The aim is to find the share of Al replaced by Ga at which the lattice parameter c of MgAl2O4 (R3m) reaches 14.101 Å, within 0.010 Å. This is determined by calculations with r2SCAN in the unnamed code. Of all conceivable settings, runs are possible only at 0, 25, 50, 75 and 100 %.

The search was started at 25 %, where a value of 14.125 Å was obtained.

Being above the target, this value calls for a second run to show which way to go. At 50 %, 14.220 Å was obtained.

Since the result departed further from the target, the search was continued on the other side at 0 %, where 14.058 Å was obtained.

Between 0 % and 25 %, two adjacent settings, the target of 14.101 Å is crossed, but neither result is close enough to it. The nearest value is 14.125 Å, for 25 %. By linear interpolation, the target would be reached at about 16 %.